The search described below seeks the biaxial strain in the (001) plane at which In2AsN (Pmn2_1) has a mean nearest-neighbour distance of 2.336 Å, within 0.001 Å, with every run done with MACE-MPA-0 in MACE. Runs are available at 0, +1.2, +2.4 and +3.6 % and at no other settings, which means the setting in question can only be one of these.

The search begins at 0 %, where the result is 2.313 Å. It is known that stretching a crystal usually moves its atoms apart. With the current value too low, this pointed the search toward +2.4 %, and the run there gave 2.329 Å. From a straight line through the last two runs, the target should be reached at about +3.4 %. The next run is therefore made at +3.6 %, the nearest setting available, and gives 2.336 Å. That is close enough to 2.336 Å to fall within the tolerance, and no further runs were needed.